Search for the share of P replaced by Sb that gives NaMgP (P6_3mc) the wanted mean nearest-neighbour distance

At which share of P replaced by Sb does the mean nearest-neighbour distance of NaMgP (P6_3mc) reach 2.90 Å, within 0.01 Å? This was determined with MACE-MPA-0 calculations in MACE. Runs are restricted to 0, 25, 50, 75 and 100 %.

The search begins at 0 %, where the result is 2.61 Å. The first run was made at one end of the available range, and its result was too low. Only settings on one side of it therefore remain, and the next run uses 50 %, which gives 2.71 Å. Still short of the target, the search continues further on at 100 %, where the result is 2.90 Å. Since this is within the tolerance, no further runs are needed, and the search is complete after three runs.